## Finding a crystal with a chosen density among crystals that contain nitrogen

We calculate the density of 10 crystals that contain nitrogen one by one with PET-OMAD-S in UPET until one reaches 7.8 g/cm³ within 0.3 g/cm³. We start from the known mean atomic mass of the candidates, listed below.

\begin{tabular}{lr}
\hline
candidate & mean atomic mass (u) \\
\hline
GaInB2N4 (R3m) & 33 \\
Hf8C3N3 (C2/m) & 108 \\
Al2Ga3BN6 (Cm) & 30 \\
HfMoN2 (Pnnm) & 76 \\
Sn3N4 (P6\_3) & 59 \\
AlGa2Bi2N5 (I-4m2) & 65 \\
Si3Pb3N8 (P-6) & 58 \\
YAlGa4N6 (P3m1) & 40 \\
CsCSN (Pnma) & 48 \\
AlIn4N5 (R3m) & 56 \\
\hline
\end{tabular}

Earlier results establish a rule that holds for crystals that contain nitrogen: the mean atomic mass and the density mostly rise together. This rule steers the search.

We begin with CsCSN, which gives 3.1 g/cm³. We continue with HfMoN2, whose mean atomic mass is higher at 76 u, because the last result is too low. This yields 11.7 g/cm³. Drawing a straight line through the two latest results, we expect the target at a mean atomic mass of about 63 u. We take AlGa2Bi2N5, at 65 u the closest left, and obtain 7.6 g/cm³. The value lies within the tolerance, so this is the crystal in question and no further candidates need checking.